# On the choice of strain along [111] under uniaxial stress that gives Si3SnC4 (P-43m) a desired density

Calculations with r2SCAN in the unnamed plane-wave code are used to determine the strain along [111] under uniaxial stress at which Si3SnC4 (P-43m) attains a density of 4.535 g/cm³, to within 0.006 g/cm³. It should be kept in mind that the available settings are restricted to -3.6, -2.4, -1.2 and 0 %, and no calculation can be performed between or beyond them.

We begin at 0 %, where the calculation gives 4.497 g/cm³. It is known that stretching a crystal usually lowers its density. With the current value too low, this fixes the side on which the search must continue, and the run with −2.4 % returned 4.579 g/cm³.

Taking the last two results as lying on a straight line gives an estimate of about −1.1 % for the target. The closest setting available is −1.2 %, where the calculation gives 4.538 g/cm³. That is close enough to 4.535 g/cm³, so no further run is needed.